At which share of Ni replaced by Pd does the formation energy of CoNi3Si8 (Pmmm) reach −0.244 eV/atom, within 0.009 eV/atom? r2SCAN calculations in GPAW answer this. You can run the calculation at 0, 33.3, 66.7 and 100 %, but at no other setting.

At 100 %, the first result is −0.215 eV/atom. The first run used an end setting of the range and its result was too high, so only settings on one side remain. The next is 66.7 %, which gives −0.262 eV/atom. Result: no suitable setting. The target −0.244 eV/atom falls between the results of the adjacent settings 66.7 % and 100 %, both outside the tolerance. Best is 66.7 %, with −0.262 eV/atom, and a linear estimate gives about 79 %.